The task is to find the biaxial strain in the (010) plane at which Cd4SiGeO8 (P2/m) has a volume per atom of 11.49 Å³, to within 0.02 Å³, using calculations with PET-MAD-S 1.6 in UPET 0.3.1. The calculations in this exercise can only be run at the following settings: 0, +0.8, +1.6 and +2.4 %.

The first calculation, at 0 %, yields 11.13 Å³.
Since the value is too low and stretching a crystal usually gives it more volume, there is no need to test settings on the other side. The next run, at +1.6 %, produces 11.36 Å³.
A linear estimate from the last two runs puts the target at roughly +2.50 %. The nearest setting available is +2.4 %, which gives 11.49 Å³.
The result is within the accepted tolerance, so we can stop.